This search aimed to find the biaxial strain in the (0001) plane that brings the Fermi velocity of AuPt (WC type) to 6.87 ×10⁵ m/s, within 0.05 ×10⁵ m/s. All runs used PBEsol in VASP 6.6.1. Runs were only possible at 0, +0.75, +1.5 and +2.25 %.

A first run was made at 0 % and gave 7.21 ×10⁵ m/s.

After the first run at the end of the range gave too high a value, the only settings left were on one side of it. We ran +1.5 % next. The result was 6.56 ×10⁵ m/s.

Drawing a straight line through the last two results put the target near +0.78 %. The closest setting we could use was +0.75 %. It gave 6.89 ×10⁵ m/s.

That result met the target of 6.87 ×10⁵ m/s, and no further runs were made.